The question for Sc4GaN5 (C2/m) is this: at which biaxial strain in the (100) plane does its in-plane stress come to 7.77 GPa, within 0.80 GPa? Calculations with PET-OMat-S in UPET 0.3.1 will tell us. The only settings at which we can run the calculation are -2, -1, +1 and +2 %.

The search opens with a run at −2 %, which gives −8.75 GPa. We know that more stretching needs more tensile stress. With the current value too low, this points us toward −1 %, and the run there gives −4.17 GPa.

By a linear estimate from the last two runs, the target should lie at about +1.6 %. The run at +2 %, the nearest setting available, gives 7.54 GPa. That falls within the tolerance, so no further runs are needed, and the search is complete after three runs.